Among 11 films with (10-10) faces, we want one whose surface energy is 1.83 J/m², within 0.07 J/m². The surface energy comes from PET-OMat-S calculations in UPET 0.3.1, one crystal at a time.

For each candidate, the mean nearest-neighbour distance is known from earlier work. Here are the values.

```
candidate        crystal structure    film  mean nearest-neighbour distance (Å)
NiRuSi(10-10)                P-62m  17.3 Å                                 2.40
Nb2Al3Cu(10-10)           P6_3/mmc   4.4 Å                                 2.56
RbMnBr3(10-10)            P6_3/mmc  13.2 Å                                 2.88
TiCrS2(10-10)                P-3m1   5.9 Å                                 2.41
MoC(10-10)               NiAs type  10.0 Å                                 2.14
MnSb(10-10)              NiAs type   7.1 Å                                 2.68
In3Ag2(10-10)                P-3m1  12.4 Å                                 2.87
Nb2C(10-10)              CdI2 type  13.6 Å                                 2.18
TiCrP(10-10)                 P-62m  11.1 Å                                 2.39
ZnO(10-10)                wurtzite   5.7 Å                                 1.90
NiSb(10-10)              NiAs type   6.9 Å                                 2.50
```

Earlier results for films with (10-10) faces show a pattern. Those with a larger mean nearest-neighbour distance mostly have a lower surface energy. This guides our choice.

For TiCrP(10-10), the first candidate, the surface energy is 2.36 J/m².

The result is too high, so we go to a larger mean nearest-neighbour distance. The next candidate is Nb2Al3Cu(10-10) (mean nearest-neighbour distance 2.56 Å). We get 1.88 J/m².

This matches the target of 1.83 J/m². The search ends here.